## Biaxial strain in the (001) plane as a control on the mean nearest-neighbour distance of NaLi4Ag3S4 (P-43m)

We sought the biaxial strain in the (001) plane at which the mean nearest-neighbour distance of NaLi4Ag3S4 (P-43m) reached 2.6138 Å to within 0.0006 Å, using CHGNet 0.3.0 calculations in the chgnet package. Only the settings -1, 0, +1 and +2 % were accessible to the calculations.

We started at 0 %, which gave 2.6092 Å.
The result so far was too low. It is known that stretching a crystal usually moves its atoms apart, so +1 % was chosen next and gave 2.6140 Å.
This met the target: at +1 %, the result was 2.6140 Å, reached in two runs.
Between the runs, interpolation gave about +0.96 % for exactly 2.6138 Å.